Question: which of 12 crystals of space group I4mm has a mean nearest-neighbour distance of 2.107 Å, within 0.030 Å? The mean nearest-neighbour distance is calculated with r2SCAN in GPAW, one candidate at a time. Each candidate's mean atomic mass, known in advance, is given below.

| candidate | mean atomic mass (u) |
|---|---|
| WSiGe | 95 |
| KNa2CuO2 | 30 |
| Rb2SnI4BrCl | 101 |
| MnCrGa | 59 |
| LaRhSi3 | 65 |
| Cs2SnI4BrCl | 112 |
| Ba4BiSb | 147 |
| ScInBiN3 | 68 |
| LaIrGe3 | 110 |
| Ni4Pd3SiGe4 | 73 |
| CuAgSn | 97 |
| Pd4SiGe3 | 84 |

Since earlier results for crystals of space group I4mm mostly pair a higher mean atomic mass with a larger mean nearest-neighbour distance, the search is guided by the mean atomic mass.

The search starts with LaRhSi3, which gives 2.544 Å. The result is above the target. A lower mean atomic mass is needed, so KNa2CuO2 (30 u) comes next and gives 2.114 Å. With 2.114 Å, KNa2CuO2 meets the target. The search took two runs.